Calculations with MEAM in LAMMPS 22 Jul 2025 were run to find the share of Fe replaced by Pd that brings the lattice parameter a of Fe (bcc) to 2.870 Å, within 0.002 Å. Runs are restricted to 0, 3.12, 6.25 and 12.5 %, and no intermediate settings can be computed.

A first run at 6.25 % results in 2.877 Å. Since the value is too high and the direction is not yet known, a second run follows at 12.5 %, giving 2.894 Å. Drawing a straight line through the last two results puts the target near 3.7 %, so the next run is at 3.12 %. It gives 2.871 Å. That is close enough to 2.870 Å, so the search stops after three runs.